**Searching crystals of space group P-6m2 for a chosen degree of spin polarisation near the Fermi level**

The question here is which of 13 crystals of space group P-6m2 has a degree of spin polarisation near the Fermi level of 20 %, within 3 %. The degree of spin polarisation near the Fermi level is calculated one candidate at a time with PBEsol in GPAW. A separate method, PBE, was used to relax the crystal structures before these calculations were made.

Before the search starts, the mean atomic mass of each candidate is known. The values are given below.

```
candidate  mean atomic mass (u)
Mn3Al3Co2                 45.45
Co5Pd                     66.85
CrWSb2                   119.84
CoRhRu2                   91.00
Co3Cu                     60.09
Cr2AsP                    52.47
Co3Ag5Ru2                 91.83
Ru4SiGe                   84.17
CoRu2Mo                   89.26
Mn3Al3Ir2                 78.78
Ru4SiPb                  106.59
Co6WMo                    79.17
Mn3Al3Rh2                 56.45
```

Earlier results for crystals of space group P-6m2 show that those with a higher mean atomic mass mostly have a lower value of the degree of spin polarisation near the Fermi level. This was used to guide the choice of candidates.

1. CoRhRu2 is calculated first, with a result of 4 %.
2. The value is too low. The next choice is therefore Mn3Al3Ir2, which has a lower mean atomic mass of 78.78 u, and its result is 32 %.
3. A straight line through the two latest results points to a mean atomic mass near 84.02 u. The remaining candidate closest to this is Ru4SiGe (84.17 u). The calculation yields 21 %.

This result is close enough to the target of 20 %, so the search ends with this crystal after three runs.